**Matching a wanted minimum direct gap across crystals that contain tungsten**

The search covers 16 crystals that contain tungsten and looks for a minimum direct gap of 0.75 eV, allowing 0.03 eV. Candidates are calculated singly with rev-vdW-DF2, using VASP. The following table gives the mean nearest-neighbour distance of the candidates, taken from calculations made earlier.

| candidate | mean nearest-neighbour distance (Å) |
|---|---|
| W4Te7S (Pm) | 2.66 |
| WMoTe3S (Imm2) | 2.63 |
| WMo3Se8 (P-6m2) | 2.54 |
| WTeS (R3m) | 2.53 |
| W2TeSeS2 (P3m1) | 2.50 |
| WCl2O2 (Pmc2_1) | 2.00 |
| WMo2Se6 (Cm) | 2.54 |
| W3MoSe7S (P3m1) | 2.52 |
| WS3 (P4/ncc) | 2.22 |
| W2MoS6 (Cm) | 2.41 |
| TiWO5 (Pmc2_1) | 1.80 |
| W2Mo2Te7S (Pm) | 2.65 |
| WMo2Te6 (P3m1) | 2.73 |
| WMoTe3S (Pmc2_1) | 2.57 |
| W2Te3S (Cm) | 2.57 |
| WSeS (Cm) | 2.46 |

Among crystals that contain tungsten, earlier results show that those with a larger mean nearest-neighbour distance mostly have a smaller minimum direct gap. This guides the choice of the next candidate. The first calculation, for W2MoS6, yields 1.12 eV. This is too high, so the next candidate should have a larger mean nearest-neighbour distance. The choice is W4Te7S, whose mean nearest-neighbour distance is 2.66 Å, and it gives 0.73 eV. With this value the crystal meets the requirement, and no further candidates need to be calculated.